Among 13 crystals that contain aluminium, I looked for one with a band gap of 1.36 eV, within 0.20 eV. I calculated the band gap with revPBE in FLEUR MaX-R8.1, one candidate at a time. I took the crystal structures as relaxed with PBEsol and did not relax them again.

Here are the candidates with their mean atomic mass, which I had before the search.

| candidate | mean atomic mass (u) |
|---|---|
| Al3NiPt (P3m1) | 67 |
| Al2O3 (R-3c) | 20 |
| AlAs (wurtzite) | 51 |
| AlN (P6_3/mmc) | 20 |
| AlB2N3 (I-4m2) | 15 |
| AlN (wurtzite) | 20 |
| Nb4Al2CN (P-3m1) | 56 |
| AlIn2SbAs2 (P3m1) | 88 |
| AlNiCu (I4mm) | 50 |
| AlB2As3 (I-4m2) | 46 |
| Al3InN4 (P3m1) | 31 |
| Al3CoNi2 (P2_1/m) | 43 |
| Al2AsP (R3m) | 40 |

In my earlier results for crystals that contain aluminium, those with a higher mean atomic mass mostly have a smaller band gap. I used this to guide the choice, but only within crystals that contain aluminium.

I started with AlB2As3, whose band gap came out as 0.62 eV.

To bring the value up, I turned to a crystal with a lower mean atomic mass. That was Al2AsP, at 40 u, which gave 1.43 eV.

This crystal is the one I was looking for, so the search ends here.